Question: which of 11 crystals of three elements reaches a mean nearest-neighbour distance of 2.7888 Å, within 0.0500 Å? I answer it one calculation at a time, with r2SCAN0 in the unnamed plane-wave code. The mean atomic mass is known in advance for all candidates:

```
candidate              mean atomic mass (u)
HfSnO4 (I4_1md)                          60
MgCdS2 (Cm)                              50
LiAlSe2 (I-42d)                          48
Cu4SeO (P-43m)                           58
GePb4Te5 (R-3m)                         154
TiPdGe (half-Heusler)                    76
HfSiO4 (I4_1/amd)                        45
Cs2Ge2O3 (R-3m)                          66
LiAlTe2 (I-42d)                          72
GeSn4Te5 (R-3m)                         119
TiSnO4 (I4_1md)                          38
```

Among crystals of three elements, a higher mean atomic mass has mostly gone with a larger mean nearest-neighbour distance in earlier results. This guides my choice. I start with HfSnO4. Its mean nearest-neighbour distance comes out at 2.0525 Å. Too low a result was obtained, and the next candidate, GeSn4Te5, was picked for its higher mean atomic mass of 119 u. Its result is 3.1230 Å. Too high. Moving to a lower mean atomic mass, the next choice is TiPdGe (76 u), which yields 2.5442 Å. I made three runs in total and found nothing. Judging by those results and the search rule, the wanted mean atomic mass lies between 76 u and 119 u. I have no untried candidate there. The closest I got was 2.5442 Å, for TiPdGe.